**Screening of crystals that contain nitrogen for a target elastic constant C33**

The question is which of 11 crystals that contain nitrogen has an elastic constant C33 of 134.24 GPa, within 20.00 GPa. The elastic constant C33 is calculated for one candidate at a time with MACE-MPA-0 in MACE 0.3.16.

Earlier calculations provide the volume per atom for all candidates. These values are collected below.

| candidate | structure | volume per atom (Å³) |
|---|---|---|
| TiAlN2 | P3m1 | 11.274 |
| Ge3Sn3P2N6 | P-6 | 17.778 |
| YGa2N3 | P-3m1 | 11.346 |
| HfMo3N4 | P4/mmm | 10.971 |
| Sc5Al2N7 | I-4m2 | 13.363 |
| Ta3Nb3CN2 | P3m1 | 13.562 |
| Al5GaP3N3 | P3m1 | 15.168 |
| Al3BP2N2 | P-4m2 | 13.098 |
| Al3In3As4N2 | P3m1 | 21.484 |
| Hf2CrCN2 | I4/mmm | 10.762 |
| NbMo3N4 | P-6m2 | 10.242 |

In earlier results for crystals that contain nitrogen, the volume per atom and the elastic constant C33 mostly move in opposite directions, a larger volume per atom corresponding to a lower elastic constant C33. This trend directs the search.

The search begins with TiAlN2. Its elastic constant C33 is 195.51 GPa.

This is too high, so a crystal with a larger volume per atom is taken next: YGa2N3, with a volume per atom of 11.346 Å³. It gives 367.96 GPa.

The result for YGa2N3 moved away from the target, contrary to the rule of thumb, so the volume per atom alone does not determine the outcome. The search continues. Since the value is too high, the search moves to a larger volume per atom and takes Al5GaP3N3 (15.168 Å³), which yields 235.94 GPa.

By a linear estimate, the target corresponds to a volume per atom of about 18.112 Å³. The candidate nearest to this, Ge3Sn3P2N6 at 17.778 Å³, yields 176.14 GPa.

The value lies above the target. Choosing a larger volume per atom, the next candidate is Al3In3As4N2 at 21.484 Å³, giving 136.60 GPa.

This crystal is therefore the one sought, and the search ends.